Adjustment of pressure to reach a prescribed lattice parameter c for BaSr2Hf4PbO12 (I4/mmm)

For BaSr2Hf4PbO12 (I4/mmm), the pressure giving a lattice parameter c of 16.673 Å within 0.020 Å is located with PBE calculations in Quantum ESPRESSO. Runs are restricted to 0, 5, 10 and 15 GPa, and no other settings can be used.

Starting at 5 GPa, the result is 16.513 Å. It is known that pressure usually shortens the lattice parameters. With the current value too low, 0 GPa was therefore chosen next, and 16.676 Å was obtained. This is within the tolerance, and the search ends.